Which of 10 crystals that contain silicon has an elastic constant C13 of 177 GPa, within 5 GPa? We calculate the elastic constant C13 one candidate at a time with PET-OMat-S in UPET.

Below, each candidate is listed with its volume per atom from earlier calculations.

```
candidate              volume per atom (Å³)
LaCo2Si (R-3m)                        17.44
Si4GeC3 (P-4m2)                       12.57
CoPtSi (half-Heusler)                 13.96
SiO2 (rutile)                          8.05
Ru6SiGe (P4/mmm)                      13.88
FeRe3Si4 (R3)                         13.28
Si7Sn3 (R3m)                          24.71
ZnSiN2 (R3m)                          10.76
TiNbSi (P-62m)                        16.00
Ni2Mo3Si10 (I4/mmm)                   14.65
```

The choice is guided by earlier results for crystals that contain silicon: where the volume per atom is larger, the elastic constant C13 is mostly lower.

1. Starting from CoPtSi, the calculated elastic constant C13 is 119 GPa.
2. With the result too low, we turn to SiO2, which has a smaller volume per atom (8.05 Å³). Result: 179 GPa.

That matches the target of 177 GPa, and the search among crystals stops here.